### Matching a required formation energy within crystals that contain indium

Among 14 crystals that contain indium, a formation energy of -2.3421 eV/atom, within 0.1000 eV/atom, is sought. Each candidate is calculated in turn with r2SCAN in VASP 6.6.1. The table gives the mean nearest-neighbour distance of every candidate from earlier calculations.

```json
[
  {"candidate": "LiInSi2O6 (C2/c)", "mean nearest-neighbour distance (Å)": 1.705},
  {"candidate": "ScIn3O6 (Pc)", "mean nearest-neighbour distance (Å)": 2.121},
  {"candidate": "AlIn3As2P2 (C2)", "mean nearest-neighbour distance (Å)": 2.469},
  {"candidate": "YSc3In2N6 (Amm2)", "mean nearest-neighbour distance (Å)": 2.254},
  {"candidate": "GaIn2Te3 (C2/m)", "mean nearest-neighbour distance (Å)": 3.030},
  {"candidate": "Ga4InSb5 (I-4m2)", "mean nearest-neighbour distance (Å)": 2.682},
  {"candidate": "Al3GaIn2Sb3As3 (Cm)", "mean nearest-neighbour distance (Å)": 2.565},
  {"candidate": "KNa2InF6 (Fm-3m)", "mean nearest-neighbour distance (Å)": 2.326},
  {"candidate": "In5Sb2P3 (R3m)", "mean nearest-neighbour distance (Å)": 2.626},
  {"candidate": "InAgTeSe (Pc)", "mean nearest-neighbour distance (Å)": 2.669},
  {"candidate": "YIn3O6 (Pm)", "mean nearest-neighbour distance (Å)": 2.175},
  {"candidate": "AlGa3In2As6 (Cm)", "mean nearest-neighbour distance (Å)": 2.480},
  {"candidate": "In3Au (Fm-3m)", "mean nearest-neighbour distance (Å)": 3.133},
  {"candidate": "AlGaIn4As6 (Cm)", "mean nearest-neighbour distance (Å)": 2.558}
]
```

Among crystals that contain indium, those with a larger mean nearest-neighbour distance have mostly had a higher formation energy in earlier results, and the search uses this.

AlGaIn4As6 is calculated first and gives -0.4244 eV/atom. This is too high, so the next candidate has a smaller mean nearest-neighbour distance: LiInSi2O6, with 1.705 Å. It gives -2.6931 eV/atom. The result lies below the target, so ScIn3O6 is tried next, as its mean nearest-neighbour distance is larger (2.121 Å). It gives -2.3241 eV/atom. This is within the tolerance, and the search stops at this crystal after three runs.